Which crystal has a transverse speed of sound of 1.457 km/s, within 0.090 km/s? There are 12 crystals that contain silicon to choose from. We calculate the transverse speed of sound for one at a time, with SevenNet-0 in SevenNet. From earlier calculations, each candidate has a known mean nearest-neighbour distance. The table gives them.

| candidate | structure | mean nearest-neighbour distance (Å) |
|---|---|---|
| ZrTiNb2Si4 | Pm | 2.53 |
| ZrSi2C3 | P6_3mc | 1.93 |
| MoSiC2 | P-4m2 | 1.93 |
| Mg2SiGeSe6 | R3 | 2.53 |
| Lu2SiGeO7 | Pm | 1.77 |
| IrRuSiGe | Pmn2_1 | 2.45 |
| SiGe3N4O2 | P1 | 1.74 |
| Cu4SiSnO8 | C2/m | 1.91 |
| NbSiC2 | P-4m2 | 1.96 |
| Ba3SiO | Pm-3m | 2.96 |
| SiSn3O8 | R-3 | 1.92 |
| Si2Sn2Pb | R3m | 2.64 |

Among crystals that contain silicon, a larger mean nearest-neighbour distance mostly goes with a lower transverse speed of sound. This is known from earlier results, and it guides our choice. First we calculate Mg2SiGeSe6. This gives 1.716 km/s. We are too high. A crystal with a larger mean nearest-neighbour distance should help. Si2Sn2Pb has 2.64 Å and gives 1.469 km/s. This crystal meets the target of 1.457 km/s. We stop after two runs.